Which share of N replaced by P brings the lattice parameter c of BC2N (Pmm2) to 3.938 Å, within 0.020 Å? PBEsol calculations in VASP 6.6.1 are made at several settings to find out. The available settings are limited to 0, 33.3, 66.7 and 100 %.

The run at 100 % comes first and gives 4.078 Å. The starting setting lay at the limit of the range, and its value exceeded the target. All remaining candidates lay on one side of it. 33.3 % was tried next and gave 3.767 Å. A linear estimate points to roughly 70 %, so the next run is at the nearest setting, 66.7 %. It gives 3.924 Å. This meets the target of 3.938 Å within the tolerance, and the search stops after three runs.